To find the pressure that gives MoS2 (R3m) a lattice parameter a of 3.1478 Å (within 0.0008 Å), I ran VASP 6.6.1 with PBE+D3(BJ) at several settings. We can only run it at 0, 0.5, 1, 1.5 and 2 GPa.

The starting point was 0 GPa, which gave 3.1519 Å.

So far the value is too high. Since pressure usually shortens the lattice parameters, the next setting should be 0.5 GPa. It gives 3.1479 Å. This lies within the tolerance of the target. The search took two runs.